The question is at which strain along [0001] under uniaxial stress the band gap of GaInS3 (R-3) reaches 1.14 eV, within 0.01 eV. I approached it with HSE06@PBE calculations in GPAW 26.7.0. The geometries used here come from an earlier relaxation with PBE. Calculations can only be run at the following settings: -1.5, -0.75, 0, +0.75 and +1.5 %.

At 0 %, the calculation gives 1.08 eV. That is too low, and a single run does not show which way to go, so the next run was at -1.5 %. It gave 1.14 eV. This meets the target within the tolerance. The search is complete after two runs.